Out of 17 crystals of four elements, one is sought whose effective hole mass equals 0.8 mₑ within 0.1 mₑ. The effective hole mass is computed candidate by candidate with LDA in CP2K.

For each candidate, earlier calculations provide the band gap. They are summarised below.

```
candidate            band gap (eV)
Ga4Sb2AsP (I-4)               0.52
Ga2In2AsP3 (Pmm2)             0.49
MgAlGaSe4 (I-4)               2.13
Al2GaSb2P (Cm)                0.72
Zn2CdBr4F2 (I4/mmm)           1.47
Y2ScAlO6 (R-3)                4.37
Mg2TiGeO6 (R3)                3.34
Sc2AlInN4 (P-4m2)             1.82
Ca6AsP2I3 (C2/m)              1.40
YSc2InN4 (C2/m)               0.82
ScVSi2O8 (I-4m2)              1.09
Cs2HgSnTe4 (I-42m)            0.53
In4SiSnO10 (Amm2)             1.25
Zn6Te2Se3S (P3m1)             0.33
MgCdGe2O6 (R3)                2.61
MgZnCd2Te4 (Pm)               1.04
Sc3Ga2InN6 (C2)               1.56
```

Earlier work on crystals of four elements links the band gap to the effective hole mass. Where the band gap is larger, the effective hole mass is mostly larger as well. This guides the selection. Sc2AlInN4 is calculated first. The result is 5.8 mₑ. The result is above the target. Moving to a smaller band gap leads to Zn6Te2Se3S, whose band gap is 0.33 eV. The calculation gives 0.2 mₑ. Fitting a straight line through the last two results points to a band gap of about 0.49 eV. Ga2In2AsP3 is the closest candidate left, at 0.49 eV, and gives 0.1 mₑ. With Ga2In2AsP3, the value moved away from the target instead of toward it. The band gap does not account for everything. The search is continued. Since the result is too low, a candidate with a larger band gap is chosen. MgZnCd2Te4 has a band gap of 1.04 eV and gives 0.2 mₑ. The result is below the target. Moving to a larger band gap leads to Zn2CdBr4F2, whose band gap is 1.47 eV. The calculation gives 0.8 mₑ. It meets the target of 0.8 mₑ within the tolerance. The search ends after five runs.